### Locating a crystal with a given density of states near the Fermi level among crystals that contain lithium

Using GPAW with RPBE, we calculate the density of states near the Fermi level of 9 crystals that contain lithium, one at a time, looking for a value of 1.08 states/eV per atom within 0.03 states/eV per atom. The crystal structures had been relaxed with PBEsol before these calculations were carried out.

The table below lists the mean atomic mass of each candidate, which is already known.

| candidate | structure | mean atomic mass (u) |
|---|---|---|
| LiCo4Bi2P | P4/mmm | 86 |
| Li6BiN | P-6m2 | 33 |
| LiB2C4 | Amm2 | 11 |
| LiFeAgTe2 | C2/m | 85 |
| LiAg2H6 | P321 | 25 |
| Li3Ag3AsP | P3m1 | 56 |
| Li3Ag | P6_3/mmc | 32 |
| Li2ZnPt | P4/mmm | 69 |
| LiPt4Bi2P | P4/mmm | 155 |

Previous work on crystals that contain lithium shows that a higher mean atomic mass mostly comes with a higher density of states near the Fermi level, which gives us a sensible order in which to try the candidates.

1. Our first candidate, LiB2C4, gives 0.22 states/eV per atom.
2. To bring the value up, we pick a crystal with a higher mean atomic mass: LiCo4Bi2P, at 86 u. This gives 1.08 states/eV per atom.

This crystal meets the requirement, so no further candidates need to be checked.